Finding the biaxial strain in the (11-20) plane that gives Zn2SiSnO6 (R3) a desired band gap

We want to find the biaxial strain in the (11-20) plane at which Zn2SiSnO6 (R3) has a band gap of 3.71 eV, to within 0.03 eV, using HSE06@PBE calculations in GPAW. The crystal structures had been relaxed beforehand with r2SCAN. Calculations are available only at the following settings: 0, +1, +2 and +3 %.

A first calculation at 0 % yields 4.03 eV.
Starting at the limit of the range, the first run gave too high a value. The remaining settings all lie on one side of it. Of these, +1 % comes next. Its run gives 3.88 eV.
From a linear estimate based on the last two runs, the target should be reached near +2.1 %. The closest setting we can use is +2 %, and it yields 3.70 eV.
This is close enough to 3.71 eV to end the search, which took three runs in total.